At which share of Ge replaced by Si does the volume per atom of Ge3N4 (P31c) come to 10.766 Å³, within 0.060 Å³? We answer this with LDA calculations in the unnamed plane-wave code. Only the settings 0, 25, 66.7, 75 and 100 % are available for runs.

Run 1 at 100 % gives 10.316 Å³. Since the first run, at an extreme setting, came out too low, settings on only one side are left. Next: 66.7 %, giving 10.896 Å³. A straight line through the last two runs reaches the target at about 74.2 %. The nearest available setting, 75 %, gives 10.754 Å³. That lies within tolerance of the target of 10.766 Å³. The search ends after three runs.